One of 12 crystals that contain magnesium is wanted whose band gap is 1.724 eV within 0.100 eV. The band gap comes from PBEsol+U runs in Quantum ESPRESSO, one crystal per run. Structures were relaxed beforehand with r2SCAN.

The candidates and their known mean atomic mass:

```
candidate,structure,mean atomic mass (u)
MgZnCdO3,Cm,41.68
Cs3MgBr5,I4/mcm,91.39
MgZrO3,P4mm,32.71
MgCd2Te3,P3m1,105.32
MgZn2Te3,P3m1,89.64
MgHfO3,P4mm,50.16
MgZnSe2,R-3m,61.91
MgCdMo2O8,P2,38.05
Mg5SeS4,I-4m2,32.87
MgZn2CdO4,Pm,41.43
MgTiO3,P4mm,24.03
MgHg2Te3,P3m1,134.71
```

Guide for the choice: in earlier results for crystals that contain magnesium, the band gap was mostly smaller where the mean atomic mass was higher.

Starting with Cs3MgBr5, the band gap comes out at 3.786 eV.

The result is above the target. We move to a higher mean atomic mass and take MgHg2Te3 (134.71 u), which gives 0.000 eV.

A straight line through the last two results puts the target at a mean atomic mass of about 114.98 u. Nearest among the rest is MgCd2Te3 (105.32 u), which gives 0.958 eV.

No crystal was found. Judging by the results and the search rule, the mean atomic mass should lie between 91.39 u and 105.32 u, yet every remaining candidate falls outside this interval. Closest was MgCd2Te3, with 0.958 eV.